A search was made among 9 crystals of space group R3 that contain hydrogen for a minimum direct gap of 0.8 eV, within 0.1 eV, with each candidate calculated in turn using PBEsol in GPAW 26.7.0. For all candidates, the mean atomic mass was available beforehand. The values are listed below.

| candidate | mean atomic mass (u) |
|---|---|
| Sr2CaGa3Ge3H3 | 53.78 |
| LiV2HO6 | 20.58 |
| TiWH2O6 | 32.97 |
| Sr2CaGa3Si3H3 | 42.65 |
| CsKGeH6O6 | 23.11 |
| Sr2CaGa3Sn3H3 | 65.30 |
| CsKPbH6O6 | 32.08 |
| CsKSnH6O6 | 26.18 |
| V2AgHO6 | 30.68 |

Earlier results for crystals of space group R3 that contain hydrogen showed that those with a higher mean atomic mass mostly had a smaller minimum direct gap, and this guided the choice of candidates. The first calculation, for CsKPbH6O6, yielded 2.2 eV. As the value exceeded the target, the next candidate was Sr2CaGa3Ge3H3, whose mean atomic mass was higher at 53.78 u. The result was 0.6 eV. The value lay below the target, so the search moved to a lower mean atomic mass. For Sr2CaGa3Si3H3, with 42.65 u, the calculation gave 0.8 eV. With this result the search was complete, as the crystal met the target.